**Mean nearest-neighbour distance of crystals that contain copper: selection of a candidate**

Which of 13 crystals that contain copper has a mean nearest-neighbour distance of 2.385 Å, within 0.030 Å? Candidates are calculated one at a time with r2SCAN+D3(BJ) in VASP 6.6.1.

The following table gives the known mean atomic mass of every candidate.

```
candidate    structure  mean atomic mass (u)
CuCl2             C2/m                  44.8
GaCuBr4           P2/m                  75.5
CuTe         rock salt                  95.6
Cu4SnN4          P-43m                  47.7
CuBr2             C2/m                  74.5
CuSnO3            Pmma                  46.1
BaCuSF          P4/nmm                  63.0
GaCuI4            P2/m                 106.8
Cu2O3            Pn-3m                  35.0
CuI        zinc blende                  95.2
CuSe              Pmmn                  71.3
CuSn3O4           P4mm                  60.5
Cu3N         ReO3 type                  51.2
```

The choice was guided by earlier results for crystals that contain copper, in which a higher mean atomic mass mostly comes with a larger mean nearest-neighbour distance.

The search begins with CuSn3O4, which gives 2.114 Å.

Since the value is too low, the next candidate should have a higher mean atomic mass. CuBr2 (74.5 u) is chosen and gives 2.408 Å.

With this result the search is complete: this crystal is the one required.